The strain along [110] under uniaxial stress needed for a given volume per atom of ZrCu (CsCl type)

The question here is at which strain along [110] under uniaxial stress the volume per atom of ZrCu (CsCl type) reaches 17.700 Å³, within 0.006 Å³. Calculations with PBE in CP2K answer it. One thing to be aware of is that the setting cannot be varied freely. Runs are possible at -1.6, -0.8, 0, +0.8 and +1.6 % and at no other values.

Starting at 0 %, the value is 17.663 Å³. The current result is too low, and stretching a crystal usually gives it more volume. Putting those two together, the next setting to try was +0.8 %. It gave 17.696 Å³. This result is within the tolerance, which ends the search.